Finding the strain along [100] under uniaxial stress that sets the transverse strain of Fe2Co3Pt3 (P4mm)

Which strain along [100] under uniaxial stress brings the transverse strain of Fe2Co3Pt3 (P4mm) to -0.20 % within 0.04 %? Runs with PBEsol in VASP answer this. We can only run the calculations at -1, -0.5, +0.5 and +1 %.

Starting at +1 % yields -0.38 %.

The value so far is too low. Since a crystal that is stretched in one direction usually shrinks across it, the next setting is +0.5 %. It gives -0.19 %. The result meets the tolerance. We stop here.